At what biaxial strain in the (001) plane does the density of ZrNbPb2O6 (P4/mmm) reach 8.073 g/cm³, to within 0.020 g/cm³? We answer this with r2SCAN calculations in VASP. Since calculations could be done at -1, 0, +1 and +2 % only, the question must be answered among these values.

The search opens with a run at +1 %, which gives 8.184 g/cm³.

The value so far is too high. Since stretching a crystal usually lowers its density, the next setting to try is +2 %, which gives 8.073 g/cm³. The result is therefore acceptable and no further runs are needed.